I searched for the pressure at which the calculated minimum direct gap of Ga7Te10 (R32) equals 1.570 eV within 0.010 eV. All runs used HSE06@PBE in GPAW. The structures used here had previously been relaxed with r2SCAN. I could run the calculations only at the following settings: 0, 2, 4, 6 and 8 GPa.

My first calculation was made at 0 GPa and gave 1.626 eV. At the extreme setting used first, the result came out too high. This left settings on one side only, and the following run, at 4 GPa, gave 1.551 eV. Since the target falls between the values at 0 GPa and 4 GPa, the next run was at 2 GPa, between the two. The result was 1.602 eV. This search found no suitable setting. For the neighbouring settings 2 GPa and 4 GPa, the results lie on either side of 1.570 eV, each outside the tolerance. I take 4 GPa, at 1.551 eV, as the closest, and linear interpolation suggests about 3.3 GPa.